### Mg3ZnO4 (Pm-3m): finding the pressure that gives a target maximum zone-centre phonon frequency without LO shift

The aim is to find the pressure at which the maximum zone-centre phonon frequency without LO shift of Mg3ZnO4 (Pm-3m) reaches 519.3 cm⁻¹, within 4.0 cm⁻¹. Calculations with PBEsol in VASP are used to answer this. Runs can be performed at 0, 5, 10, 15 and 20 GPa, and at no settings in between.

The search begins at 5 GPa, with a result of 536.9 cm⁻¹. The result exceeds the target, and one run is not enough to tell which way to go. At 15 GPa, the second run yields 576.2 cm⁻¹. From the last two runs, a linear estimate puts the target at about 0.5 GPa. The closest setting available is 0 GPa, and there the result is 516.6 cm⁻¹. This is within the tolerance of the target, so the search ends here.